To find the biaxial strain in the (001) plane that brings the band gap of Si3GeO8 (C2/m) to 4.05 eV (within 0.03 eV), I ran a series of PBE calculations with GPAW. Before these calculations, the structures had been relaxed with a different method, PBEsol. For this one, runs can be done at -2.4, -1.6, -0.8 and 0 % and nowhere in between.

The run at 0 % is the starting point, and it yields 3.90 eV. The first run already used the setting at the end of the range, and the value came out too low. That leaves only the settings on one side to try, so the next run was -1.6 %. It gave 4.24 eV. Drawing a straight line through the last two points puts the target near -0.71 %. The closest setting I can use is -0.8 %, and it gives 4.06 eV. That meets the target within the tolerance, and the search ends here.

The table below lists every run from above in the order it was carried out.

| strain (%) | band gap (eV) |
|---|---|
| 0 | 3.90 |
| -1.6 | 4.24 |
| -0.8 | 4.06 |